# Picking one of the crystals that contain gallium by its volume per atom

We have 11 crystals that contain gallium. We want one with a volume per atom of 16.39 Å³, give or take 0.70 Å³. Each candidate is calculated in turn with PET-MAD-S 1.6 in UPET.

The mean atomic mass is available for all candidates:

\begin{tabular}{lrr}
\hline
candidate & structure & mean atomic mass (u) \\
\hline
Ga4Sb3As & P-4m2 & 89.89 \\
Sc5GaN6 & P2/m & 31.55 \\
Zn4GaAgOs2 & R-3m & 102.45 \\
SrGaSiH & P3m1 & 46.61 \\
Al3Ga4InSb8 & R3m & 90.55 \\
LaSc2Ga3N6 & P3m1 & 43.50 \\
Ga3SbAsP & P3m1 & 72.80 \\
Al2GaIn2As5 & Cm & 72.79 \\
Al5Ga2InN8 & P-42m & 31.33 \\
Li2GaRh & F-43m & 46.63 \\
Ga3Bi2P & Imm2 & 109.68 \\
\hline
\end{tabular}

The trend holds within crystals that contain gallium. Earlier results link a higher mean atomic mass to a larger volume per atom in most cases. So the mean atomic mass guides the choice. The search begins with Al2GaIn2As5, which gives 24.93 Å³. Too high. The next choice is LaSc2Ga3N6, whose mean atomic mass is lower, at 43.50 u. Its result is 11.28 Å³. The linear estimate from the last two results is a mean atomic mass of about 54.46 u. Among the remaining candidates, Li2GaRh is nearest, with 46.63 u. The result is 13.08 Å³. The search ends here without a match. From the results so far and the rule that guided the search, the wanted crystal should have a mean atomic mass between 46.63 u and 72.79 u. None of the untried candidates has a mean atomic mass in that range. The closest result was that of Li2GaRh, at 13.08 Å³.